Calculations with r2SCAN in VASP were used to locate the biaxial strain in the (0001) plane at which the band gap of In4CdP4S (R3m) came to 0.893 eV, within 0.008 eV. Only the settings -1, 0, +1 and +2 % were available for the calculations.

A first calculation was performed at +2 % and yielded 0.822 eV. An extreme setting was used first, and its result was too low. This left settings on one side only. Of these, 0 % was calculated next, with a result of 0.918 eV. Because the target lay between the results at 0 % and +2 %, the search continued at +1 %, which gave 0.878 eV. No setting satisfied the tolerance. The target of 0.893 eV fell between the results for 0 % and +1 %, which are neighbours among the available settings. +1 % gave the nearest value, 0.878 eV. A straight-line interpolation between the two results reached the target at about +0.6 %.